This search asks which pressure gives LiICl2 (R-3m) a density of 3.5 g/cm³, within 0.1 g/cm³. The calculations are done with PBE+D3(BJ) in VASP 6.6.1. Runs can be done at 0, 1.5, 3 and 4.5 GPa, but not at any setting in between or beyond.

Our starting point is 1.5 GPa, which gives 3.1 g/cm³. The value we have is too low, and we know that pressure raises the density. That points us to 3 GPa. This run gives 3.3 g/cm³. A linear estimate from the last two runs points to about 4.5 GPa. We use 4.5 GPa, the nearest setting we can run, and obtain 3.5 g/cm³. This lies within the tolerance, and we stop here after three runs.